Among 14 crystals of space group P3m1, one with a band gap of 0.855 eV (tolerance 0.080 eV) is sought. Candidates are calculated one after the other with vdW-DF2 in SIESTA 5.4.2. These calculations start from structures that had previously been relaxed with PBEsol.

Each candidate's mean atomic mass, which is known beforehand, is given below.

| candidate | mean atomic mass (u) |
|---|---|
| SiGe | 50.36 |
| MgCd5Te3Se3 | 100.51 |
| TaWN2 | 98.20 |
| W3MoN4 | 87.94 |
| MgZnO2 | 30.42 |
| ScAl2N3 | 23.49 |
| Zr2Ge2SnC | 76.40 |
| Al2GaBAs4 | 54.27 |
| Ni4Ag5Sn3 | 94.19 |
| ScAlN2 | 24.99 |
| ZnCd2HgO4 | 69.35 |
| Si2Ge2SnC | 55.36 |
| GaInN2 | 53.14 |
| MgSnO2 | 43.75 |

The choice of candidates is guided by earlier results for crystals of space group P3m1, in which a higher mean atomic mass mostly came with a smaller band gap.

For Ni4Ag5Sn3, the first crystal calculated, the result is 0.000 eV.

That is below the target, so we choose Zr2Ge2SnC, whose mean atomic mass of 76.40 u is lower. It gives 0.000 eV.

The result lies below the target. We therefore move to a lower mean atomic mass and calculate SiGe (50.36 u), which yields 0.866 eV.

This crystal therefore meets the requirement, which completes the search.